The task is to find, among 12 crystals that contain zinc, one with a band gap of 2.069 eV, within 0.100 eV. Candidates are calculated one by one with HSE06 in VASP 6.6.1. The geometries come from an earlier relaxation with PBEsol.

For each candidate the mean atomic mass is available in advance:

| candidate | structure | mean atomic mass (u) |
|---|---|---|
| Zn3BN3 | P4/mmm | 35.6 |
| ZnBeS2 | P3m1 | 34.6 |
| ZnPbAsP | P3m1 | 94.6 |
| ZnSe | P6_3/mmc | 72.2 |
| MgZnCd2Te4 | Cm | 103.1 |
| Mg2Zn3SeS4 | R3m | 45.2 |
| ZnSnO3 | R3c | 46.4 |
| ZnBe2CdTe4 | Cm | 88.3 |
| ZnSb | Pbca | 93.6 |
| HfZnN2 | I4_1/amd | 68.0 |
| ZnSe | rock salt | 72.2 |
| MgZn4Se2S3 | R3m | 54.0 |

Earlier data on crystals that contain zinc help here. Those with a higher mean atomic mass tend to have a smaller band gap. So the mean atomic mass points to the next candidate.

For ZnSnO3, the first candidate, the calculation gives 2.972 eV.

The last result is too high. So a crystal with a higher mean atomic mass is next: MgZn4Se2S3, with 54.0 u. It gives 2.889 eV.

Too high. Next comes a crystal with a higher mean atomic mass, HfZnN2 (68.0 u). Result: 2.045 eV.

This meets the target: HfZnN2, with 2.045 eV. It took three runs.